Target: a mean nearest-neighbour distance of 2.4342 Å for Al2AsP (P3m1), within 0.0010 Å. The setting varied is biaxial strain in the (0001) plane, and each run uses PBE in VASP. The available settings are limited to 0, +1.2, +2.4 and +3.6 %.

The search starts at 0 %, which gives 2.4120 Å.

So far the value is too low. It is known that stretching a crystal usually moves its atoms apart. Accordingly, +2.4 % is tried next and gives 2.4337 Å.

This is within the tolerance, so the search ends.